Let us find the strain along [010] under uniaxial stress at which Al3As2P (Cmc2_1) reaches a mean nearest-neighbour distance of 2.3758 Å, to within 0.0007 Å. We try settings one at a time, calculating each with tblite at the GFN1-xTB level. For this exercise, a calculation can be done at -1.5, 0, +1.5 and +3 %, but not in between or beyond these values.

We start at +1.5 %. The result is 2.3863 Å.

With the result too high, we use a piece of physics: stretching a crystal usually moves its atoms apart. That puts the next setting at 0 %, and the calculation gives 2.3831 Å.

Still short of the target after a step in the right direction. We try -1.5 %, further on, and get 2.3756 Å.

This meets the target of 2.3758 Å within the tolerance, which took three runs in all.

The table below lists every run described above, in the order in which it was made.

| strain (%) | mean nearest-neighbour distance (Å) |
|---|---|
| 1.5 | 2.3863 |
| 0 | 2.3831 |
| -1.5 | 2.3756 |